### Reaching a chosen strain normal to the plane in Si3Sn (Fmm2) by adjusting the biaxial strain in the (010) plane

This work finds, by SevenNet-l3i5 calculations with SevenNet 0.13.0, the biaxial strain in the (010) plane for which the strain normal to the plane of Si3Sn (Fmm2) equals 0.698 % to within 0.100 %. Within this study, simulations are restricted to -1.5, -0.75, +0.75 and +1.5 %.

Initially, at −1.5 %, the value is 1.361 %. Because a crystal that is stretched in a plane usually gets thinner across it, a result that is too high points to −0.75 % as the next setting. This run gives 0.682 %. This lies within the tolerance of the target, so the search ends after two runs.